### A target electron affinity among films that contain thallium

Which of 9 films that contain thallium has an electron affinity of 4.4 eV, within 0.1 eV? The electron affinity is calculated for one candidate at a time, with LDA in GPAW. All structures were first relaxed with PBEsol. The values were then calculated on these structures. For each candidate, the band gap was calculated earlier. These values appear below.

| candidate | crystal structure | film | band gap (eV) |
|---|---|---|---|
| K2Tl3I5(110) | – | 15 Å, K at the surface | 1.756 |
| In2Tl3I5(110) | – | 15 Å, In at the surface | 0.949 |
| Rb2Tl3I5(110) | – | 15 Å, Rb at the surface | 1.755 |
| TlI(110) | – | 15 Å, Tl at the surface | 1.458 |
| TlBiTeSe(11-20) | R3m | 4.4 Å | 1.161 |
| TlHgSe(001) | – | 7 Å, Tl at the surface | 0.409 |
| GaTlAsP(11-20) | P3m1 | 10.2 Å | 0.598 |
| ZnTl2GeSe4(100) | I-42m | 11.9 Å | 0.518 |
| CsTlICl(110) | P4mm | 17.1 Å | 2.544 |

In films that contain thallium, the band gap and the electron affinity mostly move in opposite directions, as earlier results show. Those with a larger band gap thus tend to have a smaller electron affinity. This guided the search.

The first candidate is K2Tl3I5(110). Its electron affinity is 3.2 eV.

The result is too low. The next crystal, GaTlAsP(11-20), has a smaller band gap of 0.598 eV. It yields 4.4 eV.

The crystal meets the condition. The search took two runs.